## Target band gap: a search through crystals of three elements

This search covers 12 crystals of three elements. It looks for a band gap of 2.98 eV, within 0.20 eV. Each run is a PBE+D3 calculation in GPAW for a single candidate. Before these calculations, all structures were relaxed with PBE.

For each candidate, the mean atomic mass is already known. It is given below.

```
candidate         mean atomic mass (u)
Al3GaSb4 (P-43m)                    80
GeSn5C4 (I-4)                       71
MgGeO3 (C2/c)                       29
MgSn3O4 (Cm)                        56
Si2GeO6 (C2)                        25
Cs2AgBi (Cmcm)                     146
AlGa5P6 (Cm)                        47
GaIn3S6 (R3)                        61
AlGa2N3 (Cmc2_1)                    35
Li3SbTe4 (I-42m)                    82
BAsO4 (I-4)                         25
Mg2ZnO3 (C2/m)                      27
```

Among crystals of three elements, a higher mean atomic mass mostly goes with a smaller band gap. Earlier results show this. The search uses it as a guide. The first candidate is AlGa5P6. Its band gap comes out as 1.67 eV. Too low. The next pick is Si2GeO6, whose mean atomic mass is lower, at 25 u. It gives 4.59 eV. A straight line through the last two results puts the target at a mean atomic mass of about 37 u. Among those left, AlGa2N3 comes nearest, at 35 u. It gives 2.58 eV. A linear estimate from the last two results gives a mean atomic mass of about 33 u. The closest remaining candidate is MgGeO3, with 29 u. Its result is 2.46 eV. The rule of thumb fails for MgGeO3. Its result lies further from the target. Other factors besides the mean atomic mass matter. Since the value is too low, Mg2ZnO3 follows. Its mean atomic mass of 27 u is lower. The calculation gives 2.88 eV. The tolerance is met. This crystal is the result of the search.